At which share of Al replaced by Zn does the maximum zone-centre vibration frequency of Mg5Al3 (Amm2) reach 246 cm⁻¹, within 1 cm⁻¹? Calculations with SevenNet-l3i5 in SevenNet are used to answer this. Calculations are available at 0, 33.3, 66.7 and 100 % and at no other settings.

At 0 %, the starting point, the result is 240 cm⁻¹.

Too low a value from the first run, made at the end of the available range, leaves only one direction open. The next run therefore uses 66.7 % and gives 255 cm⁻¹.

Drawing a straight line through the two latest points, one expects the target at roughly 27 %. At 33.3 %, the nearest setting available, the calculation gives 246 cm⁻¹.

This meets the target: at 33.3 %, the value is 246 cm⁻¹, after three runs in total.